Among 12 crystals of the Cu3Au type, a crystal with a bulk modulus of 271 GPa within 9 GPa is sought. The candidates are calculated one after another with LDA in CP2K 2026.2. Values of the volume per atom are available from earlier calculations for all candidates and are collected in the table below.

```
candidate  volume per atom (Å³)
Ag3Hg                     17.18
La3Sn                     30.24
YAl3                      18.20
Mn3Fe                      9.96
Ni3Si                     10.07
YPb3                      26.43
ZrNi3                     12.21
YSn3                      24.29
La3Mg                     31.90
YGa3                      18.09
YIn3                      22.97
Al3Cu                     14.24
```

In earlier results for crystals of the Cu3Au type, crystals with a larger volume per atom were mostly found to have a lower bulk modulus, and this was taken into account in choosing the next candidate.

The search is begun with La3Mg, giving 35 GPa. The value is too low, and Al3Cu, having a smaller volume per atom of 14.24 Å³, is therefore examined. It gives 106 GPa. To raise the result, a crystal with a smaller volume per atom is selected: Mn3Fe (9.96 Å³). Its calculation yields 349 GPa. From a straight line through the last two points, the target is expected near a volume per atom of 11.33 Å³. Among those remaining, ZrNi3 (12.21 Å³) is nearest, and its calculation gives 215 GPa. A linear estimate from the two most recent results suggests a volume per atom of roughly 11.27 Å³. The closest candidate left is Ni3Si, at 10.07 Å³, which yields 265 GPa. This crystal is therefore the one that was sought, and the search was concluded after five runs.